So here's the problem: of 10 crystals that contain tantalum, which one has a density of states near the Fermi level of 0.447 states/eV per atom, to within 0.020 states/eV per atom? We'll compute the density of states near the Fermi level one candidate at a time, with PBE in FLEUR. The structures weren't relaxed again. They had been relaxed with r2SCAN before. What we already know for every candidate is the mean atomic mass, listed here.

```json
[
  {"candidate": "Ta4CN2 (I4/mmm)", "mean atomic mass (u)": 109.12},
  {"candidate": "TaW2MoN4 (P-3m1)", "mean atomic mass (u)": 87.58},
  {"candidate": "TiTaMo4 (P2/m)", "mean atomic mass (u)": 102.10},
  {"candidate": "TaP (P6_3/mmc)", "mean atomic mass (u)": 105.96},
  {"candidate": "TaNbN2 (C2/m)", "mean atomic mass (u)": 75.47},
  {"candidate": "TaWSiC (R3m)", "mean atomic mass (u)": 101.22},
  {"candidate": "TiTaC2 (P-6m2)", "mean atomic mass (u)": 63.21},
  {"candidate": "TiTa2WSi4 (Pmm2)", "mean atomic mass (u)": 88.24},
  {"candidate": "TaNbWC3 (P3m1)", "mean atomic mass (u)": 82.29},
  {"candidate": "TiTa2VC4 (P4/mmm)", "mean atomic mass (u)": 63.59}
]
```

We can lean on what is known for crystals that contain tantalum. There, those with a higher mean atomic mass have mostly shown a higher density of states near the Fermi level, and this guides the choice.

For the first run we take TaNbN2 and get 0.321 states/eV per atom. The value is below the target, so we move to TaW2MoN4, with its higher mean atomic mass of 87.58 u. It gives 0.427 states/eV per atom. This is close enough to the target of 0.447 states/eV per atom, so the search can stop with this crystal.